## Reaching a target minimum direct gap in CdO (zinc blende) by adjusting the thickness of a film with (110) faces

Using PBE in ABINIT, we look for the thickness of a film with (110) faces that brings the minimum direct gap of CdO (zinc blende) to 0.55 eV, with a tolerance of 0.02 eV. The available settings are limited to 5.5, 7.3, 9.1 and 10.9 Å.

The first calculation is done at 5.5 Å. It comes out at 0.82 eV. The first run already used a setting at one end of the range, and its result came out too high. That leaves only the settings on one side, so the next run uses 7.3 Å, which gives 0.66 eV.

The change helped but fell short, so we continue in the same direction to 9.1 Å, which yields 0.55 eV. The result is close enough to the target, so we are done after three runs.